This page tracks a search for the strain along [110] under uniaxial stress that brings the volume per atom of NaLaTi2O6 (P4/mmm) to 12.044 Å³ within 0.009 Å³, with each run done in MACE 0.3.16 at the MACE-MPA-0 level. The settings open to us are -1.6, -0.8, 0, +0.8 and +1.6 %, and no runs are possible in between.

Starting from +0.8 %, the result is 12.003 Å³. Our current value is too low. Physics points the way here: stretching a crystal usually gives it more volume. Following that, we moved to +1.6 % and obtained 12.048 Å³. That meets the target: at +1.6 % the value is 12.048 Å³, after two runs in total.